### Finding the shear strain between [1-100] and [11-20] at which Si (P6_3/mmc) reaches a target band gap

Calculations with HSE06@PBE in GPAW 26.7.0 are used to locate the shear strain between [1-100] and [11-20] at which Si (P6_3/mmc) has a band gap of 0.96 eV, within 0.01 eV. The geometries had been optimized with PBEsol prior to the calculations reported here. Calculations are available only at 0, +0.75, +1.5 and +2.25 %.

Beginning at +0.75 %, the calculation returns 0.88 eV. A value below the target after one run leaves the direction open, so the next run is placed at +2.25 %. The result is 0.70 eV.

A linear estimate from the last two runs places the target near +0.08 %. The closest setting that can be used is 0 %, and it yields 0.96 eV. This lies within the tolerance, and the search ends after three runs.